For Hf2Pd (I4/mmm), the biaxial strain in the (001) plane is sought that gives a strain normal to the plane of 1.44 %, with a tolerance of 0.10 %. All runs use PBE in CP2K 2026.2. Only the settings -1, -0.5, +0.5 and +1 % are available for the calculations.

The first run is made at +0.5 % and gives -0.66 %. At this stage the result is too low, and a crystal that is stretched in a plane usually gets thinner across it. Setting -1 % is therefore run next. It gives 1.44 %. The result agrees with the target of 1.44 % to within the tolerance, so the search is complete after two runs.